Using r2SCAN in the unnamed plane-wave code, we calculate the electron affinity of 11 single layers one at a time until one comes to 4.886 eV, within 0.100 eV. Earlier calculations provide the band gap of every candidate. We collect them in the following table.

| candidate | band gap (eV) |
|---|---|
| SrIF | 5.2 |
| Zr2PtSe3S3 | 1.1 |
| Ti2PtSe3S3 | 0.4 |
| BaCaBi2S4F2 | 1.2 |
| TiCl3 | 0.6 |
| VClO | 0.2 |
| GeS | 1.6 |
| AlCl3 | 6.3 |
| LiNbCl6 | 2.5 |
| W3Te2Se4 | 1.4 |
| BiSbTe2S | 1.1 |

Within single layers, earlier results show the band gaps and electron affinities mostly moving in opposite directions, with a larger band gap usually meaning a smaller electron affinity. This is what guides our choice. Our first choice is Ti2PtSe3S3. Its electron affinity is 5.329 eV. The value is too high. Zr2PtSe3S3 has a larger band gap, namely 1.1 eV, so it comes next, giving 4.912 eV. This is the crystal we were looking for, and the search ends here.